Finding the strain along [100] under uniaxial stress at which ReMo3S8 (Pmm2) reaches the wanted transverse strain

This report tracks a search for the strain along [100] under uniaxial stress that brings the transverse strain of ReMo3S8 (Pmm2) to 0.63 % within 0.07 %, using PBE+D3(BJ) in GPAW. Calculations can be run at -3, -1.5, +1.5 and +3 % and at no other settings.

Run 1 at -1.5 % gives 0.34 %.

So far the result is too low, and a crystal that is stretched in one direction usually shrinks across it. The search therefore moves to -3 %, giving 0.67 %.

This is within tolerance of the target, so the search ends.

Interpolated between runs, exactly 0.63 % corresponds to about -2.82 %.